## The maximum zone-centre phonon frequency without LO shift of RbBr (CsCl type) as a function of biaxial strain in the (001) plane, with a search for a target value

Here I determine, with LDA calculations in Quantum ESPRESSO, the biaxial strain in the (001) plane at which RbBr (CsCl type) has a maximum zone-centre phonon frequency without LO shift of 80.72 cm⁻¹ within 0.80 cm⁻¹. My calculations cover -2, -1, 0, +1 and +2 % and nothing else.

My first run is at +1 % and yields 85.13 cm⁻¹.

That is too high, and from one run I cannot tell which way to go, so I make a second run at +2 %. It gives 81.25 cm⁻¹.

This result is within the tolerance, which ends the search after two runs.